There are 9 crystals of space group Cmc2_1 that contain phosphorus. We need one with a formation energy of -1.091 eV/atom within 0.030 eV/atom. Each candidate is run separately with r2SCAN in VASP 6.6.1. Earlier runs already give the volume per atom for all candidates. See the table.

| candidate | volume per atom (Å³) |
|---|---|
| Ga2InP3 | 21.964 |
| B3SbP2 | 13.615 |
| BaSrCdP2 | 28.744 |
| MoP2 | 14.751 |
| BaSrCuP2 | 27.218 |
| WP2 | 14.781 |
| In3As2P | 27.528 |
| BaSrZnP2 | 26.961 |
| BaSrHgP2 | 28.615 |

Earlier results for crystals of space group Cmc2_1 that contain phosphorus show that a larger volume per atom mostly goes with a lower formation energy. This guides the choice.

Run 1 is WP2. The formation energy comes out at -0.401 eV/atom.

Too high, so we look for a larger volume per atom. BaSrZnP2 has 26.961 Å³. It gives -1.108 eV/atom.

This is the crystal in question, and the search is done.